Which of 13 crystals that contain rubidium has a band gap of 4.3 eV, within 0.2 eV? The band gap is calculated for one candidate at a time with LDA in SIESTA 5.4.2. The calculations start from structures relaxed beforehand with r2SCAN.

The candidates and their known mean atomic masses are listed here.

| candidate | mean atomic mass (u) |
|---|---|
| CsRbPdBr3Cl3 (C2) | 75 |
| CsRbAgBiCl6 (F-43m) | 75 |
| CsRbGe2Br6 (Pm) | 84 |
| RbKNb2O6 (P4/mmm) | 41 |
| Rb2KInF6 (Fm-3m) | 44 |
| CsRbPdBr6 (F-43m) | 89 |
| CsRbAgSbCl6 (F-43m) | 66 |
| Rb2KAsF6 (Fm-3m) | 40 |
| Rb3LiO2 (Pn-3m) | 49 |
| Rb4SiO4 (P-1) | 48 |
| Rb2NaAlF6 (Fm-3m) | 33 |
| CsRbAgAuCl6 (F-43m) | 74 |
| CsRbPdBr5Cl (Imm2) | 84 |

Among crystals that contain rubidium, a higher mean atomic mass has mostly gone with a smaller band gap in earlier results, and the choice is guided by this.

The search begins with CsRbPdBr3Cl3, which gives 0.4 eV. The result falls short of the target. The next candidate is therefore RbKNb2O6, whose mean atomic mass is lower at 41 u, and it yields 1.3 eV. The value lies below the target, so Rb2NaAlF6, whose mean atomic mass of 33 u is lower, is calculated next, giving 6.8 eV. A linear estimate from the last two results places the target near a mean atomic mass of 37 u. The closest remaining candidate is Rb2KAsF6, at 40 u, which yields 4.4 eV. This crystal meets the target within the tolerance and is the one sought, found after four runs.